I ran PBEsol in the unnamed plane-wave code to find the share of Bi replaced by Sb at which Li3Bi (I4/mmm) reaches a lattice parameter a of 4.673 Å. The tolerance was 0.006 Å. I can only run it at 0, 33.3, 66.7 and 100 %.

Starting at 0 %, I got 4.710 Å. My first run sat at the very end of the available settings. Its value came out too high. So the search can only move in one direction. I ran 33.3 % next. The result is 4.669 Å. This is close enough to 4.673 Å. The search ends after two runs. For exactly 4.673 Å, interpolation between the runs gives about 30.1 %.